Among 13 films with (010) faces, we want one with an ionisation energy of 4.93 eV, give or take 0.10 eV. The calculations use PBEsol in GPAW with local orbitals and treat one candidate per run.

The table below lists the band gap of every candidate, as known from earlier calculations.

\begin{tabular}{lrrr}
\hline
candidate & crystal structure & film & band gap (eV) \\
\hline
Nb2O5(010) & Pmmn & 19.3 Å & 0.9 \\
TiSiN2O(010) & Cc & 5.8 Å & 1.9 \\
AlInCu2O4(010) & C2/m & 6.1 Å & 0.5 \\
Ga3SbAs2(010) & Imm2 & 18.6 Å & 0.6 \\
Ga3InSbAs3(010) & Cm & 10.4 Å & 0.7 \\
GeSnN2(010) & Ima2 & 3.8 Å & 0.8 \\
Zn2Cd3S5(010) & Cm & 5.9 Å & 2.0 \\
AlInP2(010) & Pmc2\_1 & 13.8 Å & 1.4 \\
Si2CN4(010) & P2\_1/m & 6.9 Å & 0.8 \\
HfTiO4(010) & P2\_1/m & 7.7 Å & 3.7 \\
ZrHfO4(010) & Pc & 15.7 Å & 3.6 \\
In3Sb2As(010) & Imm2 & 20.3 Å & 0.2 \\
SnSiO4(010) & Pc & 5.3 Å & 2.7 \\
\hline
\end{tabular}

For films with (010) faces, earlier results suggest that the ionisation energy is mostly higher when the band gap is larger. The choice of candidates follows this trend. The first candidate is Ga3InSbAs3(010), and its ionisation energy comes out as 4.77 eV. Too low, so we choose a larger band gap. The next candidate is GeSnN2(010) (0.8 eV), which gives 4.92 eV. We have found a match in GeSnN2(010), at 4.92 eV, after two runs.